### Which pressure sets the volume per atom of TiWO5 (Pmn2_1) to a given value

The aim is the pressure at which TiWO5 (Pmn2_1) has a volume per atom of 12.5 Å³ (tolerance 0.1 Å³). Runs were done with r2SCAN in the unnamed plane-wave code. There are no runs outside 0, 5, 10 and 15 GPa, so intermediate settings cannot be checked.

At 0 GPa the result is 13.2 Å³. The last value is too high, and pressure lowers the volume per atom. The next setting is therefore 5 GPa, with a result of 12.8 Å³.

A straight line through the last two runs hits the target at about 8.8 GPa. The nearest available setting is 10 GPa, which gives 12.4 Å³. The target was 12.5 Å³, and this result is within the tolerance, which ends the search.

The full list of runs, in order of execution:

```
pressure (GPa)  volume per atom (Å³)
0                               13.2
5                               12.8
10                              12.4
```